**The volume per atom required for a chosen pressure in Pb (diamond)**

The task is to find the volume per atom that puts the pressure of Pb (diamond) at 3.6 GPa, with a tolerance of 0.3 GPa. We calculate with BLYP, using the unnamed code. The available settings are 40.672, 41.714, 43.61, 45.506, 47.402, 49.298, 51.195 and 53.09 Å³. There are no runs at any other setting.

We start at 40.672 Å³. That gives 4.6 GPa. Current value: too high. The physics says that a smaller volume means a higher pressure, so the next setting is 47.402 Å³, and it yields 0.0 GPa. On a straight line through the last two results, the target sits at about 42.1 Å³. At 41.714 Å³, the nearest setting, we get 3.6 GPa. Inside the tolerance. The search finishes after three runs.